To find which of 10 films with (100) faces reaches an ionisation energy of 5.3 eV within 0.2 eV, the ionisation energy is calculated for one candidate after another with HSE06 in VASP 6.6.1. Geometries were taken from a prior relaxation with r2SCAN.

The table lists the band gap of every candidate, taken from earlier calculations.

```
candidate      crystal structure    film  band gap (eV)
PbO2(100)                 rutile  10.0 Å           1.16
LaCuSeO(100)              P4/nmm   4.0 Å           2.08
WO3(100)                  P4/ncc  13.1 Å           2.32
Zn2AgBO4(100)              I-42m   7.1 Å           2.13
P3N5(100)                   Imm2   3.9 Å           0.53
Sc2GeTe4(100)              I-4m2   5.8 Å           1.42
SrCaSb(100)               I4/mmm   4.8 Å           0.52
CaPdBN(100)               P4/nmm  13.1 Å           0.31
In2AsN(100)               Pmn2_1   7.8 Å           1.46
Sc2O3(100)                  C2/m  16.9 Å           5.53
```

For films with (100) faces, previous results link a larger band gap to a higher ionisation energy in most cases, which informs the next choice.

First calculated: In2AsN(100), at 5.6 eV. Too high. The next choice is PbO2(100), whose band gap is smaller at 1.16 eV. It yields 8.6 eV. With PbO2(100), the result went the wrong way, so the band gap is not all that counts. The search goes on from here. To bring the value down, CaPdBN(100) is taken next, with a smaller band gap of 0.31 eV. It gives 3.3 eV. Linear estimate: band gap about 0.63 eV. Nearest remaining candidate: P3N5(100), at 0.53 eV. Result: 5.2 eV. This is the crystal sought, and the search ends.